Among 9 crystals that contain indium, we seek one whose band gap equals 1.86 eV within 0.07 eV, evaluating the candidates one after another with HSE03 in the unnamed plane-wave code. Before these calculations, the structures had been relaxed with PBE+D3(BJ).

For each candidate, the mean atomic mass is already available, as shown in the following table.

```
candidate          mean atomic mass (u)
GaInS2 (P-6m2)                     62.2
In4TeSeS2 (P3m1)                   91.2
In3SbTe3Se3 (Pm)                  108.6
InSb3Te2Se3S (Cm)                 100.4
In2SeS2 (P-3m1)                    74.5
InS (C2/m)                         73.4
GaInTe2 (P6_3mc)                  109.9
InCuBr4 (P2/m)                     83.0
InCuCl4 (P2/m)                     53.4
```

Earlier results for crystals that contain indium show that those with a higher mean atomic mass mostly have a smaller band gap, and this guided the choice of candidates.

The first calculation, for In4TeSeS2, yields 0.74 eV. To raise the result, we choose a crystal with a lower mean atomic mass, GaInS2 at 62.2 u, which gives 1.73 eV. A straight line through the last two results puts the target at a mean atomic mass of about 58.4 u. Of the remaining candidates, InCuCl4 comes closest (53.4 u), and it gives 1.85 eV. Since this result lies within the tolerance, the crystal is the one sought, and no further candidates were needed.